The task is to find, among 11 crystals that contain germanium, one with a band gap of 1.722 eV ± 0.100 eV. The candidates are calculated one after another with LDA in GPAW. The structures were not relaxed with the method used here but were obtained earlier with PBE. The mean atomic mass of each candidate is already known and listed below.

```
candidate	mean atomic mass (u)
SnGeSiC (P3m1)	57.86
ZrGe3O8 (C222)	36.43
Si5GeC6 (P3m1)	23.76
Sc2GeS4 (I-4m2)	41.54
ZnGeP2 (I-42d)	49.99
Co2Ni2Si3Ge (Pm)	49.02
Si14GeSn (P-42m)	36.53
GaGeBiTe4 (I-4m2)	123.10
Co5Si3Ge2 (P4/mmm)	52.42
Si3GeO8 (C2)	23.74
GeO2 (P3_221)	34.88
```

For crystals that contain germanium, earlier results suggest that a higher mean atomic mass usually comes with a smaller band gap, so the choice follows that trend.

The first candidate is Co2Ni2Si3Ge. Its band gap comes out as 0.000 eV. The value is too low. Moving to a lower mean atomic mass, we calculate Si5GeC6, whose mean atomic mass is 23.76 u, and obtain 1.667 eV. This matches the target of 1.722 eV within the tolerance. The crystal sought has been found.